## Matching a target minimum direct gap within a set of crystals that contain sulfur

Target: a minimum direct gap of 2.557 eV, within 0.200 eV, among 11 crystals that contain sulfur. Candidates are calculated one at a time with GLLB-SC in GPAW. Before these calculations, all structures had been relaxed with PBE. The table lists the mean atomic mass of each candidate, known beforehand.

\begin{tabular}{lr}
\hline
candidate & mean atomic mass (u) \\
\hline
Zn2TeS (P-4m2) & 72.60 \\
SrS (rock salt) & 59.84 \\
ZnSO4 (F-43m) & 26.91 \\
ZnS (P6\_3mc) & 48.72 \\
Zn2CdHgS4 (P3m1) & 71.50 \\
Pb6Te3Se2S (C2) & 151.33 \\
TiCu4S4 (I-42m) & 47.81 \\
HgPbS2 (R3m) & 117.98 \\
TiSn3TeS7 (R3m) & 63.00 \\
SnS2 (P6\_222) & 60.94 \\
Mg3Se2S (Imm2) & 43.82 \\
\hline
\end{tabular}

Guide for the choice: in earlier results on crystals that contain sulfur, those with a higher mean atomic mass mostly had a smaller minimum direct gap.

HgPbS2 is calculated first: 1.647 eV. That is too low. Next comes a crystal with a lower mean atomic mass: Zn2TeS, at 72.60 u. It gives 1.694 eV. The value is too low. SnS2, with a lower mean atomic mass of 60.94 u, comes next and gives 1.931 eV. Linear estimate: target at mean atomic mass ≈ 30.14 u. The closest remaining candidate, ZnSO4 at 26.91 u, gives 7.628 eV. By a linear estimate from the last two results, the target lies at about 57.20 u in mean atomic mass. Next is SrS (59.84 u): 5.450 eV. In total, five runs were made. The wanted mean atomic mass was expected between 59.84 u and 60.94 u, judging by the results and the rule that directed the search. The untried candidates all lie outside this range. The closest result belongs to SnS2: 1.931 eV.